This report tracks a search for the pressure that brings the effective hole mass of InPS4 (I-4) to 0.776 mₑ within 0.008 mₑ, using PBEsol+D3(BJ) in SIESTA. All calculations use structures relaxed with PBE. Runs are possible only at 0, 1, 2, 3 and 4 GPa.

The first result, at 4 GPa, is 0.748 mₑ. Since the first run, at an extreme setting, came out too low, settings on only one side are left. Next: 2 GPa, giving 0.773 mₑ. The result meets the target of 0.776 mₑ within tolerance, and the search is complete.